We search 10 crystals of space group P-31m for a maximum zone-centre phonon frequency without LO shift of 136 cm⁻¹, within 4 cm⁻¹. Each candidate is calculated in turn with PBE+D3(BJ) in VASP 6.6.1.

Earlier calculations give the mean nearest-neighbour distance of each candidate. The table lists these values.

```
candidate  mean nearest-neighbour distance (Å)
YI3                                       3.02
ZrHf2Se6                                  2.67
Pt2SnS6                                   2.41
BiI3                                      3.09
ScI3                                      2.88
BiCl3                                     2.74
SbI3                                      3.03
AsI3                                      2.87
BiBr3                                     2.89
GeSn2Se6                                  2.63
```

Earlier results for crystals of space group P-31m show that those with a larger mean nearest-neighbour distance mostly have a lower maximum zone-centre phonon frequency without LO shift. This guides the choice of candidate. The first candidate is AsI3. Its maximum zone-centre phonon frequency without LO shift comes out at 199 cm⁻¹. The value exceeds the target. A larger mean nearest-neighbour distance is called for. BiI3 has 3.09 Å and gives 137 cm⁻¹. This is the crystal that was sought.